# Selecting from single layers by ionisation energy

With PBE+D3 in CP2K, the ionisation energy of 11 single layers is calculated in turn to find one within 0.100 eV of 5.633 eV. Earlier calculations give the mean nearest-neighbour distance of each candidate:

```
candidate  mean nearest-neighbour distance (Å)
MgZnCl4                                 2.4940
GeSe2                                   2.5946
AlB3N4                                  1.5020
Bi2S3                                   2.8053
Sb4Se5S                                 2.6381
BN                                      1.4500
CdPbO2                                  2.2635
GaN                                     1.8592
Mg2ZnCl6                                2.5130
BaSnF4                                  2.3705
AlN                                     1.7993
```

Among single layers, a larger mean nearest-neighbour distance mostly goes with a higher ionisation energy, according to earlier results. The search uses this. First comes CdPbO2, which gives 3.977 eV. The value is too low, so Bi2S3 is tried next for its larger mean nearest-neighbour distance of 2.8053 Å. It gives 6.670 eV. A linear estimate from the last two results points to a mean nearest-neighbour distance of about 2.5967 Å. The nearest remaining candidate is GeSe2, at 2.5946 Å, which gives 6.098 eV. Linear estimate from the last two results: a mean nearest-neighbour distance of about 2.4233 Å. Next is BaSnF4, nearest at 2.3705 Å, giving 5.592 eV. This crystal is the one looked for, found after four runs.